Candidate search by band gap across crystals of four elements

Using GPAW 26.7.0 with GLLB-SC, 10 crystals of four elements are screened one at a time for a band gap of 8.126 eV, within 0.200 eV. Before these calculations, all structures were relaxed using PBEsol.

Listed below is the mean atomic mass of each candidate, known in advance.

```
candidate   structure  mean atomic mass (u)
ZnCdTeSe          R3m                    96
YScTa2O8           P2                    52
Li2CdSiSe4        I-4                    59
ZnCd5TeSe5         Cm                    96
MgCd2SeS2       I-4m2                    65
HfTiSn2O6      P4/mmm                    56
YSc2GaN4           Cm                    38
Be3CdSeS3        P3m1                    39
NaCNO             R3m                    16
Cs2NbCuSe4       Fddd                    92
```

For crystals of four elements, earlier results link a higher mean atomic mass to a smaller band gap in most cases. The choice of candidates follows that trend.

Starting with Cs2NbCuSe4 gives a band gap of 2.877 eV. The value is below target. A lower mean atomic mass should help, so Be3CdSeS3 (mean atomic mass 39 u) was run next and gives 3.638 eV. Since the result falls short, NaCNO is chosen for its lower mean atomic mass of 16 u. Result: 8.231 eV. Since this crystal fits, the search stops after three runs.